Al2GaN3 (P-3m1): finding the biaxial strain in the (0001) plane that gives a wanted minimum direct gap

The aim here is to find the biaxial strain in the (0001) plane at which Al2GaN3 (P-3m1) has a minimum direct gap of 3.547 eV, to within 0.030 eV. The runs were done with HSE06@PBE in GPAW 26.7.0. The geometries used here come from an earlier relaxation with PBE, not with the method that produced the tabulated values. Bear in mind that we can only look at -1.2, 0, +1.2 and +2.4 %, since those are the settings for which runs can be done here.

At +1.2 %, the starting point, the result is 3.787 eV. That is too high, and one run alone does not show which way to move, so a second run was made at -1.2 %. It gives 4.068 eV.

A straight line through the last two runs reaches the target at about +3.2 %. The nearest available setting is +2.4 %, which gives 3.533 eV. This is within the tolerance of the target, so the search stops here after three runs.